### Biaxial strain in the plane normal to [111] needed for a given band gap in CuI (zinc blende)

We look for the biaxial strain in the plane normal to [111] that brings the band gap of CuI (zinc blende) to 1.65 eV, within 0.01 eV, using r2SCAN calculations in the unnamed code. Runs are possible only at the following settings: 0, +0.42, +0.83, +1.25, +1.67, +2.08 and +2.5 %.

At +1.25 % the first run gives 1.60 eV. Since the value is too low and the direction is not yet known, the next run is at +1.67 %. It gives 1.58 eV. The change moved away from the target, so the next run is on the other side, at +0.83 %. It gives 1.63 eV. A linear estimate from the last two runs gives about +0.49 %. The next run uses the nearest setting, +0.42 %, and gives 1.65 eV. The target 1.65 eV is met within the tolerance, and the search ends.